Target: a mean nearest-neighbour distance of 1.9648 Å (within 0.0300 Å) among 15 crystals of space group Imm2. Candidates are calculated one at a time with SevenNet-l3i5 using SevenNet.

The mean atomic mass is already known for each candidate:

```
candidate    mean atomic mass (u)
SrGa2In2                       91
In3SbAs2                      103
Ga4InSb5                      100
MgZn2Cd2Te5                   102
Zn2CdO3                        49
Zn3Ge3P4F4                     44
GeAs2Te2S2                     77
Si2GeSnC2                      45
MoSnTe2S2                      89
Zn3CdHgSe5                     90
KAlRu2O6                       36
Hf2TiCN2                       74
Cd3TeSe2                      104
Ga3Bi2P                       110
SrCaTi2O6                      32
```

In earlier results for crystals of space group Imm2, those whose mean atomic mass is higher mostly have a larger mean nearest-neighbour distance. The selection follows this rule, restricted to crystals of space group Imm2.

A first calculation for Hf2TiCN2 yields 2.2187 Å.

The next candidate, Si2GeSnC2, has a lower mean atomic mass of 45 u and gives 2.0598 Å.

This is too high, so a crystal with a lower mean atomic mass is next: KAlRu2O6, with 36 u. It gives 1.9517 Å.

The value lies within the tolerance, so this crystal is the answer to the search.